Which pressure gives KAgIBr (R3m) a mean nearest-neighbour distance of 3.0783 Å, allowing 0.0020 Å? The answer comes from calculations with PBE, run in GPAW 26.7.0. Runs can only be done at 0, 0.5, 1 and 1.5 GPa. Nothing in between is available.

We start at 1.5 GPa and obtain 3.0482 Å. We know that pressure usually brings the atoms closer together. With the value so far too low, the next setting to try is 0.5 GPa. It gives 3.0789 Å. This lies within the tolerance, and the search ends.